Which pressure gives MgZnO2 (Cm) a volume per atom of 11.69 Å³, allowing 0.02 Å³? The answer comes from calculations with PBEsol, run in VASP. Runs can only be done at 0, 2, 4 and 6 GPa. Nothing in between is available.

We start at 0 GPa and obtain 11.85 Å³.

The value so far is too high. Since pressure lowers the volume per atom, the next run moves to 2 GPa, which gives 11.68 Å³.

This meets the tolerance, which ends the search after two runs.

For exactly 11.69 Å³, interpolation between the runs suggests about 1.88 GPa.